**Locating a crystal with a chosen mean nearest-neighbour distance among crystals of space group Cm**

Among 11 crystals of space group Cm, we look for one with a mean nearest-neighbour distance of 2.452 Å, within 0.030 Å, calculating the mean nearest-neighbour distance with PET-OMat-S in UPET for one candidate at a time.

The table below gives the mean atomic mass of each candidate, which is known beforehand.

```
candidate      mean atomic mass (u)
NaLiNbO2                      30.97
Mg3Al3Cd                      38.04
Ga3In2Sb3As2                  95.39
Zn3Cd3TeSe3S2                 80.17
CrW2N3                        76.95
Si3Ge13                       64.28
Si5GeSn2                      56.31
TiMoH                         48.27
Ga6AsN5                       46.94
AlGaInSb3                     96.13
ZnIn2TeSe3                    94.22
```

For crystals of space group Cm, earlier results indicate that the mean nearest-neighbour distance is mostly larger where the mean atomic mass is higher. We rely on this when choosing candidates.

First in line is NaLiNbO2. Its mean nearest-neighbour distance is 2.118 Å. Being below the target, this calls for a candidate with a higher mean atomic mass. Si5GeSn2, at 56.31 u, gives 2.462 Å. The result falls within the tolerance, so this is the crystal the search was after.